Our target is a volume per atom of 16.62 Å³ for VWS4 (P-6m2), within 0.04 Å³. We vary the biaxial strain in the (0001) plane and calculate each setting with PBE+D3(BJ) in VASP. Here the calculation accepts only a few settings, namely -3, -2, -1 and 0 %.

We begin at 0 %, which gives 16.93 Å³. The last value is too high, and stretching a crystal usually gives it more volume. So we step to -2 %, where the calculation returns 16.36 Å³. The last two runs, joined by a straight line, put the target at about -1.1 %. We take -1 % as the nearest setting and find 16.64 Å³. That meets the target: at -1 % the value is 16.64 Å³.